Among 11 crystals of space group P-6m2, a crystal is sought whose maximum zone-centre phonon frequency without LO shift is 262.8 cm⁻¹, within 20.0 cm⁻¹. Each candidate is calculated in turn with PET-OMat-S, using UPET 0.3.1.

The volume per atom of every candidate is known from previous calculations and is tabulated as follows.

\begin{tabular}{lr}
\hline
candidate & volume per atom (Å³) \\
\hline
InB3N4 & 10.651 \\
Al9CdFeMo & 16.846 \\
AlGaIn2O6 & 11.633 \\
KBa2PCl2 & 35.612 \\
Ni2BiAs & 17.076 \\
Cu2AgSb & 18.209 \\
Al5Co3Ir2 & 14.081 \\
TiIr6SiGe5 & 15.902 \\
Nb5MoN6 & 10.781 \\
AlAgAu4 & 17.579 \\
Ir3Ru3W2 & 14.493 \\
\hline
\end{tabular}

Earlier results for crystals of space group P-6m2 show that those with a larger volume per atom mostly have a lower maximum zone-centre phonon frequency without LO shift. This guides the choice of candidates.

The search begins with Nb5MoN6. Its maximum zone-centre phonon frequency without LO shift is calculated as 642.5 cm⁻¹. As the value is above the target, Cu2AgSb is tried next, having a larger volume per atom (18.209 Å³). It yields 225.6 cm⁻¹. From a straight line through the last two points, a volume per atom of about 17.546 Å³ is expected to meet the target. AlAgAu4 comes closest at 17.579 Å³ and gives 192.1 cm⁻¹. With AlAgAu4, the value moved the wrong way, despite the guide. The volume per atom does not account for everything, and further candidates are calculated. Since the result is too low, TiIr6SiGe5 is chosen next for its smaller volume per atom of 15.902 Å³. The result is 420.6 cm⁻¹. A straight line through the last two results puts the target at a volume per atom of about 17.060 Å³. Of the candidates left, Ni2BiAs comes nearest (17.076 Å³), and it gives 257.4 cm⁻¹. This lies within the tolerance of the target, and the crystal is the one looked for. The search ends after five runs.